### Dependence of the mean nearest-neighbour distance of SiC (P6_3mc) on strain along [0001] under uniaxial stress

Calculations with PET-OMat-S in UPET 0.3.1 are used to locate the strain along [0001] under uniaxial stress at which the mean nearest-neighbour distance of SiC (P6_3mc) equals 1.901 Å to within 0.001 Å. Runs are available only at -1.5, 0, +1.5 and +3 %.

The first run, at 0 %, gives 1.894 Å.
The result so far is too low. Since stretching a crystal usually moves its atoms apart, the next run uses +3 %, which gives 1.901 Å.
The value falls inside the tolerance, and the search ends here.